## A search through crystals that contain silicon for a specific elastic constant C33

We have 9 crystals that contain silicon and want the one whose elastic constant C33 is 264.0 GPa, give or take 10.0 GPa. Each candidate is calculated separately with r2SCAN in the unnamed plane-wave code.

Here are the volumes per atom of the candidates, taken from calculations done before:

| candidate | structure | volume per atom (Å³) |
|---|---|---|
| Ru2SiGe | P4/mmm | 13.00 |
| Si11Sn | R3 | 21.16 |
| V2SiC | P4/mmm | 11.65 |
| NbWSi3Ge | P4mm | 14.37 |
| Si2Ge3Sn | I-4m2 | 23.58 |
| Ta2NbSiC4 | P3m1 | 13.13 |
| HfNbSi | P3m1 | 19.05 |
| Ag2HgSiTe4 | I-42m | 31.61 |
| PdSiGe | I-4m2 | 17.05 |

A rule of thumb from earlier work on crystals that contain silicon: where the volume per atom is larger, the elastic constant C33 is mostly lower. This guides the choice here. The first candidate is Si2Ge3Sn, and its elastic constant C33 comes out at 126.3 GPa. We are below the target, so I chose PdSiGe, which has a smaller volume per atom (17.05 Å³). The calculation gives 140.1 GPa. Too low. A smaller volume per atom should help, so Ru2SiGe is next, with a volume per atom of 13.00 Å³, and it gives 463.2 GPa. The linear estimate through the last two runs is a volume per atom near 15.50 Å³. The best match left is NbWSi3Ge, with 14.37 Å³, giving 445.6 GPa. The search stops here with nothing found. Based on the runs so far and the rule used to pick candidates, the volume per atom of the crystal we are looking for has to be between 14.37 Å³ and 17.05 Å³. Of the candidates not yet tried, none lands inside that window. For reference, the best we saw was 140.1 GPa for PdSiGe.